Using PET-MAD-S 1.6 in UPET, we calculate the formation energy of 12 crystals that contain calcium one by one until we find a value within 0.100 eV/atom of -4.106 eV/atom. For each candidate we already have the mean nearest-neighbour distance from previous calculations, as listed here:

| candidate | structure | mean nearest-neighbour distance (Å) |
|---|---|---|
| Ca2Cu2AsP | P-6m2 | 2.59 |
| CaIn2P2 | P6_3/mmc | 2.69 |
| CaGa2 | R-3m | 2.65 |
| Ca4SnBi | P4mm | 3.20 |
| CaLa3Sn2 | P-3m1 | 3.31 |
| Ca3PbF8 | P4/mmm | 2.39 |
| CaLi2 | P6_3/mmc | 3.29 |
| CaBrF | P4/nmm | 2.58 |
| CaAu2Sn2 | C2/m | 2.84 |
| Ca3MgF8 | Cmmm | 2.24 |
| SrCaAsBr | P4/mmm | 3.05 |
| CaLiIn2 | F-43m | 3.14 |

For crystals that contain calcium, previous results indicate that the formation energy mostly rises with the mean nearest-neighbour distance: a larger mean nearest-neighbour distance tends to mean a higher formation energy. The choice of candidate follows this trend.

1. Starting with CaIn2P2, we obtain -0.769 eV/atom.
2. Too high. We move to a crystal with a smaller mean nearest-neighbour distance, namely Ca3MgF8 (2.24 Å), which gives -4.098 eV/atom.

Ca3MgF8, at -4.098 eV/atom, is close enough to -4.106 eV/atom, and the search ends.